Which of 13 crystals of space group I4/mmm has a density of states near the Fermi level of 0.656 states/eV per atom, within 0.020 states/eV per atom? The density of states near the Fermi level is calculated with RPBE in GPAW 26.7.0, one candidate at a time.

Volume per atom for each candidate, from earlier calculations:

| candidate | volume per atom (Å³) |
|---|---|
| CaPd2As2 | 20.107 |
| BaMo2As2 | 23.074 |
| LaPd2As2 | 20.448 |
| LaNi2P2 | 15.927 |
| SrPd2As2 | 21.140 |
| BaCu2As2 | 21.991 |
| In | 28.340 |
| BaPd2As2 | 22.631 |
| LaAl4 | 21.835 |
| WGe2 | 15.662 |
| LaNi2Sn2 | 21.713 |
| LaFe2Si2 | 16.770 |
| MoGe2 | 15.608 |

Within crystals of space group I4/mmm, earlier results suggest that a larger volume per atom mostly means a higher density of states near the Fermi level. Candidates picked with that in mind.

Run 1: MoGe2, with a density of states near the Fermi level of 0.258 states/eV per atom. Since the last result is too low, tried BaMo2As2 (a larger volume per atom, 23.074 Å³) and got 0.667 states/eV per atom. This crystal meets the target of 0.656 states/eV per atom. Search ended after two runs.